### Choosing the biaxial strain in the (001) plane that gives Si3Sn7 (Imm2) a wanted volume per atom

For Si3Sn7 (Imm2), where does the volume per atom hit 24.315 Å³, to within 0.040 Å³, as we vary the biaxial strain in the (001) plane? We find out with PBEsol in VASP. We're limited here, because the only settings available for a run are -2, -1, 0, +1 and +2 %.

First we try +1 %. That gives 24.124 Å³.

The value so far is too low, and since stretching a crystal usually gives it more volume, the next setting to try is +2 %, which gives 24.338 Å³.

So +2 % is the setting we were after, with 24.338 Å³ against a target of 24.315 Å³. That took two runs.